Which of 13 crystals that contain niobium has a net spin moment per atom of 0.21 μB, within 0.02 μB? The net spin moment per atom is calculated for one candidate at a time with PBEsol in GPAW.

For each candidate, the mean nearest-neighbour distance has already been calculated. These values are as follows.

| candidate | structure | mean nearest-neighbour distance (Å) |
|---|---|---|
| NbMn2Al | Heusler | 2.57 |
| NbMnAs2 | P-3m1 | 2.47 |
| Ti2NbVO8 | Cm | 1.86 |
| NbV2MoS6 | R3 | 2.36 |
| Hf2NbMoO8 | Amm2 | 2.09 |
| NbCo3Cu3Ru | P-4m2 | 2.56 |
| NbVAs2Cl2 | P2/m | 2.45 |
| NbCrSe4 | Cmmm | 2.46 |
| NbMnSi | P-62m | 2.44 |
| Ti2NbVCr2N6 | P3m1 | 2.07 |
| Nb3VSe6 | P6_322 | 2.53 |
| Nb2Cr2C3 | I4/mmm | 2.05 |
| NbCr2AlSe6 | R3 | 2.49 |

Among crystals that contain niobium, a larger mean nearest-neighbour distance has in earlier results mostly gone together with a larger net spin moment per atom. The search makes use of this tendency. Calculation begins with NbCr2AlSe6, which gives 0.40 μB. Being too high, the last result points to a smaller mean nearest-neighbour distance. NbV2MoS6, with 2.36 Å, is calculated next and gives 0.05 μB. The straight line through the two most recent results reaches the target near a mean nearest-neighbour distance of 2.42 Å. NbMnSi, with 2.44 Å, is the closest candidate left. Its result is 0.21 μB. This crystal therefore meets the requirement, and the search concludes after three runs.